**What share of As replaced by Sb gives In4As3P (P-43m) the mean nearest-neighbour distance we are after**

You wanted to know what share of As replaced by Sb brings the mean nearest-neighbour distance of In4As3P (P-43m) to 2.70 Å, give or take 0.01 Å. I ran PBE calculations in VASP to find out. The calculations can only be run at 0, 33.3, 66.7 and 100 %.

I started at 33.3 %, which gave 2.67 Å. Too low, then, though from one point there's no telling which way to go. I therefore did a second run at 0 %, which came out at 2.63 Å. A linear estimate from the last two points puts the target at roughly 58 %, so the next run was at 66.7 %, the closest available setting, giving 2.70 Å. That falls within the tolerance, so no further runs were needed.